The task is to find the biaxial strain in the (100) plane that gives Ga3InSe4 (Cm) a band gap of 1.531 eV, to within 0.040 eV. The band gap is calculated with r2SCAN+D3(BJ) in VASP 6.6.1. Only the settings -1.6, -0.8, 0, +0.8 and +1.6 % can be computed.

We begin at 0 %. The result is 1.157 eV. The value falls short of the target. To learn the direction, we try −0.8 %, which gives 1.351 eV. The last two runs define a straight line. It meets the target at roughly −1.54 %, so the next run is at −1.6 %. The value is 1.537 eV. This value is close enough to the target of 1.531 eV. No further run is needed.